# WMo3S8 (Imm2): search over biaxial strain in the (010) plane for a target mean nearest-neighbour distance

Goal: a mean nearest-neighbour distance of 2.3986 Å for WMo3S8 (Imm2), within 0.0010 Å, by tuning the biaxial strain in the (010) plane. Calculations: MACE-MPA-0+D3(BJ) in MACE. Runs are possible at -1.2, 0, +1.2 and +2.4 % and at no other setting.

At 0 % the result is 2.4063 Å. The current value is too high, and stretching a crystal usually moves its atoms apart. That points me to -1.2 %, which came out at 2.3989 Å. That matches 2.3986 Å within tolerance. Done.